# Locating the biaxial strain in the (11-20) plane at which AlCuO2 (P6_3/mmc) reaches a target volume per atom

Calculations with r2SCAN+D3(BJ)-ATM in the unnamed plane-wave code determine the biaxial strain in the (11-20) plane at which AlCuO2 (P6_3/mmc) has a volume per atom of 9.655 Å³, to within 0.020 Å³. The available settings are limited to -3.6, -2.4, -1.2 and 0 %.

At 0 % the result is 9.823 Å³.

Current result: too high. Because stretching a crystal usually gives it more volume, the search moves to -1.2 %. Result: 9.654 Å³. This is within tolerance. The search ends.